Target: an effective electron mass of 0.202 mₑ, within 0.020 mₑ, among 12 crystals of four elements. Each candidate is calculated in turn with revPBE in VASP. The candidates and their band gap, taken from earlier calculations:

| candidate | band gap (eV) |
|---|---|
| YSc2InN4 (I4/mmm) | 0.749 |
| Mg2PbSe2S (P-3m1) | 1.187 |
| Sr2ZrHfO6 (Fm-3m) | 3.502 |
| GePb2SeS2 (P3m1) | 0.668 |
| MgNb2Pb3O9 (P-3m1) | 2.712 |
| KLaHf2O6 (Amm2) | 3.567 |
| BaNbSbO6 (P312) | 2.413 |
| Sr2HfSnO6 (Fm-3m) | 3.651 |
| YScGa2O6 (R3) | 3.255 |
| SiGeSn2O8 (P-1) | 1.121 |
| Sr2HfGeO6 (Fm-3m) | 4.016 |
| ZrSi3Ge2N8 (R-3m) | 0.709 |

The choice was guided by earlier results for crystals of four elements: where the band gap is larger, the effective electron mass is mostly larger as well.

1. A first calculation, for KLaHf2O6, gives 0.930 mₑ.
2. To bring the result down, GePb2SeS2 is calculated next, with a smaller band gap of 0.668 eV. It gives 0.220 mₑ.

This crystal meets the target. The search was completed in two runs.